**Lattice parameter a of Mg2Si (antifluorite) as a function of share of Mg replaced by Zn**

Question: at which share of Mg replaced by Zn does the lattice parameter a of Mg2Si (antifluorite) reach 5.9798 Å, within 0.0200 Å? Calculations with PET-OMat-S in UPET answer it. The calculations can be done at 0, 25, 50, 87.5 and 100 % and at no other setting.

At 25 %, the first run gives 6.2572 Å. A second run is needed to find the direction, since the value is too high. At 0 % it gives 6.3663 Å. A straight line through the last two runs reaches the target at about 89 %. The nearest available setting is 87.5 %. It gives 5.9692 Å. The target was 5.9798 Å. This result is within the tolerance, so the search ends.